This search looks for the strain along [0001] under uniaxial stress that brings the uniaxial stress of ScFeGe (P-62m) to -0.95 GPa (tolerance 0.20 GPa). Calculations use PBE in GPAW. The available settings are limited to -1.6, -0.8, +0.8 and +1.6 %, and the answer must be sought among these.

We started at +0.8 % and got 0.87 GPa. -0.8 % is the next setting to try, since the current value is too high and more stretching needs more tensile stress. It comes out at -0.87 GPa. That is within the tolerance, so the search stops here after two runs.